Finding the strain along [1-100] under uniaxial stress that brings GeBiSbTe4 (R3m) to a chosen density

We look for the strain along [1-100] under uniaxial stress that brings the density of GeBiSbTe4 (R3m) to 6.838 g/cm³, within 0.004 g/cm³, using rev-vdW-DF2 calculations in VASP 6.6.1. Only the settings -1.2, 0, +1.2 and +2.4 % are available for calculation.

At 0 %, the calculation returns 6.809 g/cm³. The current value is too low. It is known that stretching a crystal usually lowers its density, so the search shifts to −1.2 % and finds 6.837 g/cm³. This one is within the tolerance, and the search finishes.